### Searching among point defects in crystals that contain arsenic for a crystal with a chosen change in volume per atom

Target for this search: a change in volume per atom of 0.83 %, within 0.09 %, among 9 point defects in crystals that contain arsenic. Candidates are calculated in turn with PBEsol in GPAW.

From earlier calculations, distance to the site's neighbours is already known for each candidate:

| candidate | crystal structure | defect | mean distance to neighbours (Å) |
|---|---|---|---|
| Al2AsP | R3m | Sn-doped, +1.2% biaxial strain in the (0001) plane, cell of 28 atoms | 2.60 |
| Li7VAs4 | C2/c | Ge-doped, cell of 24 atoms | 2.64 |
| NaLiFe2As2 | P4mm | P-doped, cell of 24 atoms | 2.19 |
| AlIn2SbAs2 | P3m1 | Te-doped, cell of 24 atoms | 2.87 |
| In3As2P | P3m1 | Si-doped, cell of 24 atoms | 2.56 |
| CoAsS | P2_13 | 25% P | 2.26 |
| Al2Ga3As5 | R3m | Cd-doped, cell of 30 atoms | 2.57 |
| AlInAsP | R3m | Mg-doped, −1.5% biaxial strain in the (0001) plane, cell of 28 atoms | 2.52 |
| CdSnAs2 | I-42d | Ga-doped, cell of 32 atoms | 2.48 |

The choice of candidates draws on earlier results for point defects in crystals that contain arsenic, in which those with a larger distance to the site's neighbours mostly show a larger change in volume per atom. A first calculation on CoAsS with 25% P yields 0.28 %. The value lies below the target. A candidate with a larger distance to the site's neighbours is needed. Ga-doped CdSnAs2, at 2.48 Å, gives -1.48 %. Contrary to the rule of thumb, the value for Ga-doped CdSnAs2 lies further off, so distance to the site's neighbours does not settle everything. The search goes on from here. Since the result is too low, Te-doped AlIn2SbAs2 is chosen next for its larger distance to the site's neighbours of 2.87 Å, and it gives 1.04 %. Since the result is above the target, Ge-doped Li7VAs4 is chosen next for its smaller distance to the site's neighbours of 2.64 Å. Its result is 0.84 %. This crystal is the one that was looked for, and the search ends here.